To find which of 10 crystals of space group F-43m that contain tin has a density of states near the Fermi level of 0.9 states/eV per atom within 0.1 states/eV per atom, calculations with LDA in Quantum ESPRESSO were carried out candidate by candidate. Before the present calculations, all structures had been relaxed using PBEsol. Each candidate's mean atomic mass, known beforehand, is shown below.

```
candidate  mean atomic mass (u)
NiCuAgSn                     87
CuAgPtSn                    121
CoCuAgSn                     87
NiCuPdSn                     87
MnFeCoSn                     72
NiCuAuSn                    109
CuAgAuSn                    122
InNiCuSn                     89
CoNiCuSn                     75
CuAgPdSn                     99
```

Among crystals of space group F-43m that contain tin, a higher mean atomic mass has been found in earlier results to go mostly with a lower density of states near the Fermi level, and the choice of candidates was guided accordingly.

First, CuAgAuSn was calculated, yielding a density of states near the Fermi level of 0.2 states/eV per atom.

As the value fell short of the target, MnFeCoSn, whose mean atomic mass is lower at 72 u, was calculated next and gave 0.9 states/eV per atom.

This crystal was therefore identified as the one sought, after two runs.